# The band gap of crystals that contain silicon and the search for a match

Can one of 12 crystals that contain silicon reach a band gap of 6.9 eV? A match within 0.3 eV counts. We test candidates one after another with mBJ, run in VASP. The atom positions and cell shapes come from an earlier relaxation with r2SCAN.

The mean atomic mass of every candidate is already known. The table lists it.

```
candidate            mean atomic mass (u)
Si3Ge (P2/m)                         39.2
Zn2SiO4 (I-42d)                      31.8
SiGeO4 (P2)                          27.5
ZrSi5Ge2C4 (R3)                      35.4
NaCdAgSiS4 (I-4)                     49.9
HfSi2GeO8 (P-1)                      36.3
Ba3SiO (Pm-3m)                       91.2
LuYSi2O7 (C2)                        39.3
Mg2Zn2SiGeS8 (C2/m)                  38.3
Si2CO6 (C2)                          18.2
HfSi2O6 (C222)                       36.7
Si3GeO8 (Pmmm)                       23.7
```

Earlier results for crystals that contain silicon show a pattern. Those with a higher mean atomic mass mostly have a smaller band gap. This guides the choice of the next candidate.

First up is HfSi2O6, with a band gap of 7.9 eV.

To bring the value down, we need a higher mean atomic mass. LuYSi2O7 has 39.3 u and gives 7.1 eV.

This crystal is the one that was sought, and the search stops.